The task is to find, among 8 crystals that contain oxygen, one with a volume per atom of 11.907 Å³, to within 0.100 Å³. Each candidate needs its own r2SCAN+rVV10 calculation in the unnamed code. Here is the known mean atomic mass of each candidate.

| candidate | structure | mean atomic mass (u) |
|---|---|---|
| Sc2SiGeO7 | Cm | 28 |
| ZrHf2Pb3O9 | Pmm2 | 81 |
| MgPbO2 | P4mm | 66 |
| SnSiO3 | P2/c | 39 |
| SrCd3O4 | Pm-3m | 61 |
| NbSb5O6 | I4/mmm | 66 |
| Ba2TaBiO6 | Amm2 | 76 |
| MgZn2Sn3O6 | P3m1 | 51 |

Past results for crystals that contain oxygen guide the search. In these crystals a higher mean atomic mass mostly means a larger volume per atom.

For ZrHf2Pb3O9, the first candidate, you obtain 14.253 Å³. The result lies above the target. You move to a lower mean atomic mass and pick SrCd3O4 (61 u), which yields 13.850 Å³. Too high, so you choose SnSiO3, whose mean atomic mass is lower at 39 u. The calculation gives 13.117 Å³. To bring the value down, you take Sc2SiGeO7, with a lower mean atomic mass (28 u), and obtain 11.880 Å³. That matches the target of 11.907 Å³, and the search ends after four runs.